# Adjusting share of Te replaced by Br to reach a target lattice parameter c in InSbTe3 (R3m)

The question is at which share of Te replaced by Br the lattice parameter c of InSbTe3 (R3m) reaches 29.44 Å, within 0.04 Å. We answer it with PBE+D3(BJ) calculations in VASP 6.6.1. For this question, the choice is limited to 0, 4.76, 8.33 and 16.67 %, since those are the only settings at which runs are possible.

At 16.67 %, the result is 30.02 Å.

Starting from an extreme setting, the first result was too high. Settings on that side are exhausted by definition, so we move inward to 4.76 %. The result there is 29.22 Å.

A straight line through the last two runs reaches the target at about 8.0 %. The nearest available setting is 8.33 %, which gives 29.43 Å.

This falls inside the tolerance, so no further runs are needed. In total the search took three runs.